**Tuning the biaxial strain in the (010) plane to reach a chosen mean nearest-neighbour distance in CdHg3O4 (Pm)**

Here is the question. At which biaxial strain in the (010) plane does the mean nearest-neighbour distance of CdHg3O4 (Pm) reach 2.0214 Å, within 0.0009 Å? We answer it with HSE06+D3(BJ) calculations in the unnamed plane-wave code. Nothing between the listed points is computed. The available settings are -2, -1, 0, +1 and +2 %.

We start at 0 %. The result is 2.0310 Å. Right now we are too high. From physics, stretching a crystal usually moves its atoms apart. So the next run should use -2 %. That run gives 2.0209 Å. This meets the target 2.0214 Å within the tolerance. No more runs are needed. Exactly 2.0214 Å would lie near -1.90 %. That follows from interpolating between the runs.